At which biaxial strain in the (0001) plane does the volume per atom of SrCaNCl (R3m) come to 21.14 Å³, within 0.05 Å³? We answer this with PBEsol calculations in SIESTA. The settings we can compute are limited to 0, +1.2, +2.4 and +3.6 %.

The first run, at 0 %, gives 20.45 Å³. The value so far is too low. Since stretching a crystal usually gives it more volume, the next setting to try is +1.2 %, which gave 20.80 Å³.

A straight line through the last two runs reaches the target at about +2.4 %. The nearest available setting is +2.4 %, which gives 21.15 Å³. This is close enough to the target of 21.14 Å³, and the search ends after three runs.